Which of 9 sheets that contain sulfur has an electron affinity of 4.0 eV, to within 0.1 eV? The electron affinity is calculated with LAK in VASP, one candidate at a time. It should be borne in mind that the atomic positions and cell shapes come from a prior relaxation with PBE.

From earlier calculations, the band gap of each candidate is already known, as listed below.

\begin{tabular}{lr}
\hline
candidate & band gap (eV) \\
\hline
TiSnS4 & 0.7 \\
HfSnS4 & 1.0 \\
ZrTiPt2S8 & 1.1 \\
MoS3 & 1.4 \\
TiSn2S6 & 1.1 \\
Sb2S3 & 1.6 \\
ZrSnS4 & 0.9 \\
Ge2SeS & 1.7 \\
ZrHf2TiS8 & 1.1 \\
\hline
\end{tabular}

For sheets that contain sulfur, earlier results indicate that the electron affinity is mostly smaller where the band gap is larger. We let this steer the search.

The first candidate is Ge2SeS, whose electron affinity comes out at 3.0 eV. Too low, so a smaller band gap is wanted. We take MoS3 (1.4 eV), which yields 5.5 eV. The straight line through the last pair of results reaches the target at a band gap of about 1.6 eV. We therefore take Sb2S3, whose band gap is 1.6 eV, and find 4.0 eV. With this result we have found the crystal sought, and the search ends.